We look among 12 bismuth-doped crystals for one whose change in volume per atom equals 2.314 % to within 0.200 %. Each candidate in turn receives an r2SCAN calculation in the unnamed code. The table below lists the distance to the site's neighbours for every candidate, taken from earlier calculations.

```json
[
  {"candidate": "MgCdSn2O6", "crystal structure": "R3", "defect": "Bi-doped, cell of 40 atoms", "mean distance to neighbours (Å)": 2.226},
  {"candidate": "MgZnCd2Te4", "crystal structure": "Amm2", "defect": "Bi-doped, cell of 32 atoms", "mean distance to neighbours (Å)": 2.823},
  {"candidate": "TaMoCN", "crystal structure": "P3m1", "defect": "Bi-doped, cell of 32 atoms", "mean distance to neighbours (Å)": 2.435},
  {"candidate": "NbAu3Te4", "crystal structure": "P-43m", "defect": "Bi-doped, cell of 32 atoms", "mean distance to neighbours (Å)": 2.793},
  {"candidate": "SnPb4Te2Se3", "crystal structure": "Cm", "defect": "Bi-doped, cell of 30 atoms", "mean distance to neighbours (Å)": 3.212},
  {"candidate": "ZnS", "crystal structure": "R3m", "defect": "Bi-doped, cell of 30 atoms", "mean distance to neighbours (Å)": 2.778},
  {"candidate": "HfSn3S8", "crystal structure": "R-3m", "defect": "Bi-doped, cell of 48 atoms", "mean distance to neighbours (Å)": 2.593},
  {"candidate": "Cu2GeSe3", "crystal structure": "Imm2", "defect": "Bi-doped, cell of 30 atoms", "mean distance to neighbours (Å)": 2.620},
  {"candidate": "Te", "crystal structure": "P3_221", "defect": "Bi-doped, cell of 27 atoms", "mean distance to neighbours (Å)": 2.994},
  {"candidate": "W2Mo3Si3", "crystal structure": "Ibam", "defect": "Bi-doped, cell of 32 atoms", "mean distance to neighbours (Å)": 2.716},
  {"candidate": "Co2CuS4", "crystal structure": "spinel", "defect": "Bi-doped, cell of 28 atoms", "mean distance to neighbours (Å)": 2.555},
  {"candidate": "Al3In4Sb7", "crystal structure": "Cm", "defect": "Bi-doped, cell of 42 atoms", "mean distance to neighbours (Å)": 2.868}
]
```

The choice of the next candidate follows a trend seen in earlier results for bismuth-doped crystals: a larger distance to the site's neighbours mostly comes with a smaller change in volume per atom. The search starts with Bi-doped MgZnCd2Te4. Its change in volume per atom is 0.434 %. Too low a value calls for a smaller distance to the site's neighbours. With 2.593 Å, Bi-doped HfSn3S8 fits, and its calculation yields 3.011 %. From a linear estimate through the last two points, the target requires a distance to the site's neighbours near 2.655 Å. The nearest remaining candidate is Bi-doped Cu2GeSe3, at 2.620 Å, which gives 2.194 %. The result meets the target of 2.314 %, so this crystal is the one sought.